# Finding a crystal with a wanted minimum direct gap among sheets that contain tellurium

This search goes through 10 sheets that contain tellurium to find one with a minimum direct gap of 0.63 eV, within 0.03 eV. The minimum direct gap is calculated with r2SCAN+rVV10 in VASP 6.6.1, one candidate at a time.

Before we start, let's look at the mean nearest-neighbour distance of each candidate, as found in earlier calculations.

| candidate | form | mean nearest-neighbour distance (Å) |
|---|---|---|
| MoTeS | single layer | 2.5226 |
| GaBi2SbTe6 | single layer | 2.9055 |
| InGeSbTe4 | single layer | 2.9443 |
| BiTeCl | 3 layers | 2.9683 |
| Ge2BiSb3Te8 | single layer | 2.9512 |
| InTe | 3 layers | 2.8150 |
| ScGeBiTe4 | single layer | 2.9537 |
| Pb2TeSe | single layer | 2.9422 |
| Sb4Te2Se3S | 2 layers | 2.8421 |
| PbSb2Te4 | 2 layers | 3.0866 |

What do earlier results for sheets that contain tellurium tell us? Mostly, a larger mean nearest-neighbour distance goes together with a smaller minimum direct gap, and we will let this guide the choice.

As a first try, InTe gives 1.23 eV. Because the result is too high, we choose PbSb2Te4, whose mean nearest-neighbour distance of 3.0866 Å is larger. Its result is 0.62 eV. This crystal matches the target, which ends the search after two runs.